The aim is to find the strain along [111] under uniaxial stress at which the uniaxial stress of LaAlO3 (cubic perovskite) reaches -2.9 GPa, within 0.6 GPa. This is determined by calculations with PBE in Quantum ESPRESSO. Calculations can be carried out only at the following settings: -1.6, -0.8, +0.8 and +1.6 %.

A first calculation at +1.6 % gives a value of 5.5 GPa. At this stage the result was too high. It is known that more stretching needs more tensile stress. Accordingly, the search moved to +0.8 %, where the calculated value was 2.8 GPa.

A straight line through the last two runs reaches the target at about -0.89 %. The nearest available setting, -0.8 %, gives -2.9 GPa. This satisfies the tolerance. In total the search comprised three runs.